For NaF (rock salt) I wanted the pressure at which the band gap reaches 9.298 eV, within 0.040 eV. I searched for it with HSE06 calculations in VASP. All structures come from an earlier relaxation with r2SCAN, and I used them as they were. The available settings are 0, 3, 6 and 9 GPa. No runs are possible between or beyond these values.

I started at 9 GPa, which gave 9.476 eV.

Starting from the extreme setting gave a result above the target, so there was only one direction left to go. I moved to 3 GPa, and the result was 9.011 eV.

The last two runs put the target at about 6.7 GPa on a straight line. At 6 GPa, the nearest available setting, I got 9.270 eV.

Since this lies within the tolerance, no further runs were needed. The search took three runs in total.

For reference, here are all of these runs in the order they were carried out.

| pressure (GPa) | band gap (eV) |
|---|---|
| 9 | 9.476 |
| 3 | 9.011 |
| 6 | 9.270 |